Screening sheets that contain sulfur by ionisation energy

Target: an ionisation energy of 6.36 eV, within 0.03 eV. Candidates: 11 sheets that contain sulfur. Each is calculated with HSE06 in VASP, one at a time. The geometries used here come from a prior r2SCAN relaxation.

The band gap of each candidate is known from earlier calculations:

| candidate | band gap (eV) |
|---|---|
| Sc2Pb2S5 | 1.2 |
| Mo2SeS3 | 2.1 |
| In2Ge2S5 | 1.1 |
| PtS2 | 2.7 |
| Hf2SeS3 | 1.8 |
| HfSn3S8 | 1.7 |
| Sc2Ge2S5 | 1.4 |
| HfPt2SnS8 | 2.0 |
| HfSn3Se2S6 | 1.3 |
| Sc2Sn2S5 | 0.6 |
| Pt2SnS6 | 2.4 |

Earlier data on sheets that contain sulfur show a trend. A larger band gap mostly comes with a higher ionisation energy.

1. First candidate: Sc2Sn2S5. Result: 5.85 eV.
2. This is too low. A crystal with a larger band gap is next: HfSn3Se2S6, with 1.3 eV. It gives 6.85 eV.
3. A linear estimate from the last two results gives a band gap of about 1.0 eV. The closest remaining candidate is In2Ge2S5 (1.1 eV), which gives 6.18 eV.
4. Linear estimate: a band gap of about 1.2 eV. Nearest candidate left: Sc2Pb2S5, with 1.2 eV. Result: 6.57 eV.

The search ends without a match. Based on the results so far and the search rule, the wanted crystal should have a band gap between 1.1 eV and 1.2 eV. No untried candidate falls in that range. The closest result was for In2Ge2S5, at 6.18 eV.